Finding the biaxial strain in the (010) plane that gives Pt3SnTe8 (P2/m) a chosen mean nearest-neighbour distance

Calculations with r2SCAN in VASP are used to find the biaxial strain in the (010) plane at which Pt3SnTe8 (P2/m) has a mean nearest-neighbour distance of 2.7196 Å. A deviation of up to 0.0020 Å is accepted. Runs can only be done at -4.5, -3, -1.5 and 0 %.

The search starts at 0 %. The result is 2.7317 Å. The current result is too high, and stretching a crystal usually moves its atoms apart. The search therefore continues with -3 %, which gives 2.7076 Å. A straight line through the last two points crosses the target at about -1.5 %. Of the available settings, -1.5 % is nearest. It gives 2.7205 Å. That lies within the tolerance around the target of 2.7196 Å. The search stops here.